At which biaxial strain in the (001) plane does CaF2 (fluorite) have a minimum direct gap of 7.30 eV? A deviation of up to 0.02 eV is accepted. The search uses PBEsol calculations run in Quantum ESPRESSO 7.5. Calculations can be performed at -2.4, -1.2, 0, +1.2 and +2.4 % and at no other setting.

The first setting is −2.4 %. It yields 7.58 eV. The first run used a setting at one end of the range. Its result was too high. Only settings on one side now remain. The next run uses −1.2 %. It gives 7.55 eV.

The last step went the right way but not far enough. The next run is at 0 %, further on. It gives 7.50 eV. Moving on in the same direction, the next run is at +1.2 %. The result is 7.31 eV. This matches the target of 7.30 eV closely enough. The search ends.